**Pressure required for a target mean nearest-neighbour distance in KLiTa2O6 (R32)**

This memo describes a search for the pressure at which KLiTa2O6 (R32) has a mean nearest-neighbour distance of 2.062 Å, within 0.001 Å. Each run is a calculation with PBEsol in Quantum ESPRESSO. Calculations can be run only at the following settings: 0, 1.5, 3 and 4.5 GPa.

The first run, at 0 GPa, gives 2.072 Å. With the result too high, the choice of the next setting follows from the fact that pressure usually brings the atoms closer together. Running 3 GPa gives 2.054 Å. A straight line through the last two runs reaches the target at about 1.7 GPa. The nearest available setting is 1.5 GPa, which gives 2.062 Å. This is within the tolerance, so the search ends here after three runs.